I tried to determine the thickness of a film with (0001) faces at which AlGaO3 (R-3) reaches an electron affinity of 3.136 eV, allowing a deviation of 0.005 eV. All runs were done with WC in SIESTA 5.4.2. For the geometry of each crystal I used structures relaxed earlier with PBE. Only 4.5, 8.9, 13.4 and 17.9 Å could be used as settings in my runs.

At 13.4 Å, where I began, the value came out as 3.106 eV. The value was below the target, but with only one run I did not know in which direction to change the setting. I therefore tried 4.5 Å next and got 3.186 eV. Because the target fell between the values at 4.5 Å and 13.4 Å, I picked 8.9 Å as a point in between, which gave 3.134 eV. The result is within the tolerance, which ended the search after three runs.